Among 15 films that contain niobium, a crystal with a density of states near the Fermi level of 0.736 states/eV per atom, within 0.030 states/eV per atom, was sought. The density of states near the Fermi level was calculated for one candidate at a time with PBEsol in Quantum ESPRESSO. For each candidate, the mean nearest-neighbour distance is available from earlier calculations and is given in the following table.

```
candidate          crystal structure                     film  mean nearest-neighbour distance (Å)
Nb2CN(11-20)                    R-3m                    9.4 Å                                2.103
Nb3V2N5(010)                    Amm2                   21.4 Å                                2.111
TaNb2Ru9(0001)                 P-3m1                   13.3 Å                                2.641
Ti2NbN3(110)                  I4/mmm                    8.6 Å                                2.064
NbMo2(100)                      Fmmm                    6.3 Å                                2.590
Ta5NbC3N3(010)                  Amm2                    4.5 Å                                2.006
NbSiC2(11-20)                    R3m                    4.8 Å                                1.885
Nb2CoCuSn2(11-20)               P3m1                    4.3 Å                                2.582
TiNbC(11-20)                    P3m1                    4.6 Å                                2.037
TaNb2C3(010)                    Immm                    6.7 Å                                2.149
Nb2Al3W3(100)                      –    8 Å, W at the surface                                2.691
NbSi2(0001)                   P6_422                    8.8 Å                                2.562
NbAl2(001)                         –  12 Å, Nb at the surface                                2.810
NbMoAs2(10-10)                 P-3m1                    5.8 Å                                2.568
Zr2NbCN2(010)                   Imm2                    4.5 Å                                2.168
```

Within films that contain niobium, earlier results link a larger mean nearest-neighbour distance to a higher density of states near the Fermi level in most cases. The candidates were chosen on this basis.

Starting with Nb3V2N5(010), the density of states near the Fermi level comes out as 0.305 states/eV per atom. To raise the result, a candidate with a larger mean nearest-neighbour distance was selected: NbSi2(0001), with 2.562 Å. It gives 0.762 states/eV per atom. With this result within the tolerance, the search is complete. It required two runs.